The aim is to set the pressure so that YAlInN3 (I4mm) reaches a change in volume per atom of −3.86 %, to within 0.20 %. Calculations with PBEsol in VASP are used for this. Runs are only possible at 2.5, 5, 7.5 and 10 GPa.

At 2.5 GPa, the starting point, the value is −1.36 %. The first setting was the outermost one available. Its value was too high. So the remaining choices all lie on one side. We try 7.5 GPa next and obtain −3.83 %. This is within the tolerance, so the search ends.